## Adjustment of biaxial strain in the (001) plane to meet a band gap specification for SnO2 (rutile)

The task is to locate the biaxial strain in the (001) plane at which SnO2 (rutile) reaches a band gap of 2.950 eV, with a tolerance of 0.030 eV. Calculations were done with HSE06@PBE in GPAW. Prior to the calculations, each structure was relaxed with PBEsol. Runs are available only at -4.5, -3, -1.5 and 0 %.

Starting at -4.5 % yields 3.203 eV. Too high at the extreme setting means every candidate left lies on one side of it. The next run uses -1.5 % and returns 2.885 eV.

The target lies between the results at -4.5 % and -1.5 %, so -3 %, between the two, is next. It gives 3.043 eV. Between -3 % and -1.5 %, which are adjacent settings, the results straddle the target of 2.950 eV. Neither falls within tolerance, so the search stops with no setting found. -1.5 % comes closest with 2.885 eV, and a straight line between the two results gives roughly -2.1 %.